Target: a formation energy of -2.430 eV/atom ± 0.090 eV/atom. Candidates: 12 crystals of space group P6_3/mmc. Method: SevenNet-l3i5, SevenNet, one candidate per run.

Below is the known mean atomic mass of every candidate.

```
candidate  mean atomic mass (u)
CoRu2                      87.0
Zn2Ga2O5                   38.9
CuScO2                     35.1
Ni3P                       51.8
CuInS2                     60.6
NbN                        53.5
LiTlIr2                   148.9
Zn2Al2O5                   29.4
Nb4AlN3                    55.1
Zn2In2O5                   48.9
InNi2                      77.4
MnCoGe                     62.2
```

For crystals of space group P6_3/mmc, previous results show that the formation energy is mostly higher where the mean atomic mass is higher. The next candidate is chosen with this in mind. First to be calculated is Zn2In2O5, with -1.444 eV/atom. Since the value lies above the target, CuScO2 is chosen for its lower mean atomic mass of 35.1 u. Its result is -2.375 eV/atom. This is the crystal that was sought, and the search ends.